Tuning the volume per atom of ZrTiPb2O6 (P4mm) by varying the biaxial strain in the (001) plane

Runs with PET-OMAD-S+D3(BJ) in UPET 0.3.1 are to find the biaxial strain in the (001) plane at which the volume per atom of ZrTiPb2O6 (P4mm) is 12.99 Å³, within 0.01 Å³. The settings are limited to -0.8, 0, +0.8 and +1.6 %.

Beginning at +0.8 %: 13.14 Å³. Because stretching a crystal usually gives it more volume and the current value is too high, 0 % is tried next. It gives 13.05 Å³.

The last two points, joined by a straight line, give about -0.53 %. Closest available is -0.8 %, giving 12.99 Å³. The target of 12.99 Å³ is met within tolerance, so the search stops here.